## Crystals that contain copper: search for a given minimum optical phonon frequency

The question was which of 11 crystals that contain copper has a minimum optical phonon frequency of 123.4 cm⁻¹, within 4.0 cm⁻¹. We calculated the minimum optical phonon frequency for one candidate at a time with PET-OMat-S in UPET 0.3.1.

Earlier calculations had given the bulk modulus for every candidate, as shown in the following table.

| candidate | structure | bulk modulus (GPa) |
|---|---|---|
| CuIr | P4/mmm | 216.97 |
| CoCu2 | I4/mmm | 160.08 |
| CuPtGe2 | Pnnm | 124.57 |
| CoCuSb4 | Fdd2 | 79.72 |
| MgCu3O4 | P3m1 | 130.67 |
| Cu4Ag3Pt | Pmm2 | 126.86 |
| Zn2Cu3 | Immm | 117.63 |
| AlCuIr | Pmmm | 146.79 |
| Al7Cu2Ru5 | P4/mmm | 167.29 |
| Mn3CuAg2 | P3m1 | 84.14 |
| Cu2Ag | cubic Laves | 113.67 |

Earlier results had shown that, for crystals that contain copper, the bulk modulus and minimum optical phonon frequency mostly rise together, a higher bulk modulus going with a higher minimum optical phonon frequency. This informed the choice.

First calculated was CuPtGe2, with a minimum optical phonon frequency of 46.8 cm⁻¹.

Since the result was too low, we chose Al7Cu2Ru5, with a higher bulk modulus (167.29 GPa). Its result was 59.1 cm⁻¹.

The result fell short of the target, so we went to CuIr, whose bulk modulus of 216.97 GPa is higher. It gave 160.5 cm⁻¹.

The search ended without a match. Based on the results so far and the rule that guided the search, the wanted crystal should have had a bulk modulus between 167.29 GPa and 216.97 GPa, but none of the untried candidates fell in that range. The closest result was that of CuIr, at 160.5 cm⁻¹.